Target: a mean nearest-neighbour distance of 2.052 Å, within 0.030 Å, among 13 crystals that contain phosphorus. Candidates are computed in turn with r2SCAN in GPAW.

Known mean atomic mass of the candidates:

```
candidate      structure  mean atomic mass (u)
Rb6SbPTe8           Amm2                   105
Al5InAs3P3            Cm                    47
Al2PN             Pmc2_1                    25
Ba2VPN4             P4mm                    52
Al5AsP4              I-4                    33
LiLaCdP2            Pmmm                    64
Al2InBP4            P3m1                    38
CdP2              I4_122                    58
In4SbP3            P-43m                    84
NaZnP       half-Heusler                    40
AlGa3SbP3            R3m                    56
K6SbPTe8            Amm2                    88
SrZrPI               R3m                    84
```

The choice is guided by earlier results for crystals that contain phosphorus: a higher mean atomic mass has mostly come with a larger mean nearest-neighbour distance.

SrZrPI comes first. Its mean nearest-neighbour distance is 2.848 Å.

This is too high. The next candidate should have a lower mean atomic mass. Al2PN, at 25 u, gives 2.029 Å.

The result meets the target of 2.052 Å, which ends the search with this crystal.